We search 14 crystals that contain zirconium for one with a formation energy of -3.532 eV/atom to within 0.100 eV/atom. Candidates are calculated one after another using PBEsol in VASP 6.6.1.

Earlier calculations provide the mean nearest-neighbour distance for every candidate. These values are collected below.

| candidate | structure | mean nearest-neighbour distance (Å) |
|---|---|---|
| MgZr2Hf | Pmm2 | 3.0620 |
| ZrCoSi4 | Amm2 | 2.4553 |
| Mg2ZrHfO6 | P4/mmm | 2.1873 |
| ZrTaW2Mo4 | R-3m | 2.7286 |
| ZrSiN2O | Cm | 1.7776 |
| Ba2SrZr3O9 | P4/mmm | 2.2504 |
| Ca2ZrPbO6 | P4/mmm | 2.2270 |
| ZrTi2NiSi4 | Pmm2 | 2.4856 |
| ZrNb5CN5 | P4mm | 2.1712 |
| ZrHf5S2 | C2 | 2.4262 |
| ZrPdGe | half-Heusler | 2.6383 |
| Ba3Zr2HfO9 | P4/mmm | 2.2534 |
| ZrVCoSi2 | I-4m2 | 2.4410 |
| ZrHf3O8 | P2/m | 2.0766 |

The choice of the next candidate follows a tendency seen in earlier results for crystals that contain zirconium, where a larger mean nearest-neighbour distance mostly goes with a higher formation energy.

Starting with Mg2ZrHfO6, we obtain a formation energy of -2.655 eV/atom. With the result above the target, we continue with ZrHf3O8, whose mean nearest-neighbour distance is smaller at 2.0766 Å. It gives -3.597 eV/atom. The search thus ends with this crystal, which meets the target within the tolerance.